At which biaxial strain in the (001) plane does the maximum zone-centre phonon frequency without LO shift of CuO (P4_2/mmc) reach 566.94 cm⁻¹, within 0.60 cm⁻¹? We answer this with LDA calculations in VASP 6.6.1. Settings available for runs: 0, +0.5, +1 and +1.5 %. Intermediate values are not covered.

At +0.5 %, the calculation gives 565.71 cm⁻¹. The value is too low. With a single point the direction is unclear, so we try +1.5 %, which gives 571.30 cm⁻¹. The target lies between the results at +0.5 % and +1.5 %, so the next run is at +1 %. It gives 568.52 cm⁻¹. The search ends without a match. The target of 566.94 cm⁻¹ falls between the results of the neighbouring settings +0.5 % and +1 %, and both miss it by more than the tolerance. +0.5 % comes closest, at 565.71 cm⁻¹. Linear interpolation puts the target near +0.72 %.